We search 16 films that contain silicon for one with a work function of 3.3 eV (to within 0.1 eV), calculating candidates one by one with PBEsol in Quantum ESPRESSO 7.5.

Earlier calculations provide the following mean nearest-neighbour distances for the candidates.

<table>
<tr><th>candidate</th><th>crystal structure</th><th>film</th><th>mean nearest-neighbour distance (Å)</th></tr>
<tr><td>Zr6SiCN2(0001)</td><td>–</td><td>10 Å, Si at the surface</td><td>2.27</td></tr>
<tr><td>NbV2Si6(001)</td><td>C222</td><td>19.2 Å</td><td>2.48</td></tr>
<tr><td>MgScPtSi(10-10)</td><td>P6_3mc</td><td>11.2 Å</td><td>2.56</td></tr>
<tr><td>NiSi(001)</td><td>Pmmn</td><td>18.7 Å</td><td>2.33</td></tr>
<tr><td>CoNiSiGe(010)</td><td>Pmn2_1</td><td>15.8 Å</td><td>2.29</td></tr>
<tr><td>TiSi2(001)</td><td>Cmcm</td><td>3.6 Å</td><td>2.44</td></tr>
<tr><td>PdPtSiGe(010)</td><td>P2_1/m</td><td>5.4 Å</td><td>2.39</td></tr>
<tr><td>Ti2SiGe(010)</td><td>P-6m2</td><td>5.2 Å</td><td>2.51</td></tr>
<tr><td>Ni2SiGe(010)</td><td>Pmc2_1</td><td>17.0 Å</td><td>2.28</td></tr>
<tr><td>TiSi(010)</td><td>Pnma</td><td>7.2 Å</td><td>2.44</td></tr>
<tr><td>CrRu2Si(110)</td><td>Heusler</td><td>6.2 Å</td><td>2.48</td></tr>
<tr><td>CoSi(001)</td><td>P2_13</td><td>11.0 Å</td><td>2.29</td></tr>
<tr><td>LaMn2Si2(101)</td><td>I4/mmm</td><td>11.1 Å</td><td>2.47</td></tr>
<tr><td>ScVSi2(010)</td><td>Pmc2_1</td><td>10.1 Å</td><td>2.47</td></tr>
<tr><td>TiVSi2(100)</td><td>Immm</td><td>5.1 Å</td><td>2.52</td></tr>
<tr><td>Co2PtSi(001)</td><td>–</td><td>9 Å, Si at the surface</td><td>2.43</td></tr>
</table>

For films that contain silicon, earlier results suggest that the work function is mostly smaller where the mean nearest-neighbour distance is larger, and the search follows this trend.

The first candidate is CoNiSiGe(010), with a work function of 4.8 eV. The value is above the target. The next candidate should have a larger mean nearest-neighbour distance. MgScPtSi(10-10) has 2.56 Å, and it gives 3.3 eV. This is the crystal we were after, which completes the search.